The question is which of 9 crystals of space group Pmmn reaches a band gap of 0.882 eV, with a tolerance of 0.090 eV. PW91 calculations in GPAW test one candidate at a time. The structures used here had earlier been relaxed with PBEsol.

The known mean atomic masses of the candidates are listed below.

| candidate | mean atomic mass (u) |
|---|---|
| Nb2O5 | 37.97 |
| Ca2Mg2OF6 | 23.52 |
| NaTa3O8 | 57.82 |
| Ta3CuO8 | 61.20 |
| Ta3AgO8 | 64.89 |
| Cs3AuGe4 | 110.78 |
| KTa3O8 | 59.16 |
| LiTa3O8 | 56.48 |
| Rb3AuGe4 | 92.99 |

The choice rests on earlier results for crystals of space group Pmmn, in which a higher mean atomic mass mostly comes with a smaller band gap. Calculated first, Ca2Mg2OF6 gives a band gap of 4.787 eV. That lies above the target. Choosing a higher mean atomic mass leads to Rb3AuGe4, at 92.99 u, which gives 0.879 eV. This crystal is the one that was looked for, so the search ends here.